For ZnSiO3 (R32), the strain along [0001] under uniaxial stress is varied until the density equals 5.20 g/cm³ within 0.01 g/cm³. Each run uses rigid-ion Morse in LAMMPS. For this search, runs are limited to 0, +1.2, +2.4 and +3.6 %.

A first calculation at 0 % gives 5.25 g/cm³. With the result too high, the search turns to the side indicated by physics: stretching a crystal usually lowers its density. Accordingly, +2.4 % is run next and returns 5.17 g/cm³.

A straight line through the two latest results gives about +1.5 %. The nearest setting that can be used is +1.2 %. It gives 5.21 g/cm³. The value is within the tolerance. The search ends.